This part of the report searches 12 crystals that contain aluminium for one with a density of 11.363 g/cm³, within 0.100 g/cm³, and the density of each candidate is calculated in turn with rev-vdW-DF2 in VASP. The table below lists the known mean atomic mass of all the candidates.

| candidate | structure | mean atomic mass (u) |
|---|---|---|
| Al2B4PN5 | Amm2 | 16.52 |
| YAlB2N4 | P3m1 | 24.19 |
| Al2B4P3N3 | P3m1 | 19.35 |
| AlB4As2N3 | Cm | 26.21 |
| Al3B3AsN5 | Amm2 | 21.53 |
| Al2B3N5 | Fmm2 | 15.64 |
| AlIn3Se4 | P1 | 85.92 |
| AlClO | Pmmn | 26.14 |
| Ta2Al3Pt | P6_3/mmc | 106.32 |
| YAlB2N4 | P-6m2 | 24.19 |
| AlB5N6 | Pm | 13.76 |
| AlGa2B3N6 | R3 | 23.57 |

Previous results for crystals that contain aluminium reveal a tendency for a higher mean atomic mass to accompany a higher density, and the candidates were chosen with this in mind. The first candidate is AlB4As2N3, whose density comes out as 3.286 g/cm³. Since the result is too low, I chose a crystal with a higher mean atomic mass next, namely Ta2Al3Pt (106.32 u), and it gives 11.416 g/cm³. This value is sufficiently close to the target, so this crystal is the one the search was aiming for.